## Finding the strain along [010] under uniaxial stress that gives SnSeS (Cc) a chosen transverse strain

The transverse strain of SnSeS (Cc) is to be brought to 0.320 %, within 0.030 %, by a suitable choice of strain along [010] under uniaxial stress. The calculations use r2SCAN in GPAW 26.7.0. For this question the available settings are -1.6, -0.8, +0.8 and +1.6 %. No other values can be computed.

A first run is made at -0.8 %. It gives 0.171 %. It is known that a crystal that is stretched in one direction usually shrinks across it. As the value obtained so far is too low, the search moves to -1.6 %, and the result there is 0.339 %. The result lies within the tolerance, and the search stops here. By interpolation between the runs, the setting for exactly 0.320 % is about -1.510 %.